We look for the biaxial strain in the (100) plane that brings the density of SrTaNb2O6 (Amm2) to 7.56 g/cm³ (tolerance 0.01 g/cm³), calculating with LDA in the unnamed code. Only the settings -3, -2, -1 and 0 % are available for runs.

The search begins at 0 %, with a result of 7.47 g/cm³. So far the result is too low. It is known that stretching a crystal usually lowers its density, so −2 % is the next setting to try. It gives 7.62 g/cm³. A linear estimate from the last two points puts the target near −1.2 %. We run at −1 %, the closest setting, and get 7.55 g/cm³. The result lies within the tolerance, and the search ends after three runs.

All runs from this page are collected below in the order they were carried out.

| strain (%) | density (g/cm³) |
|---|---|
| 0 | 7.47 |
| −2 | 7.62 |
| −1 | 7.55 |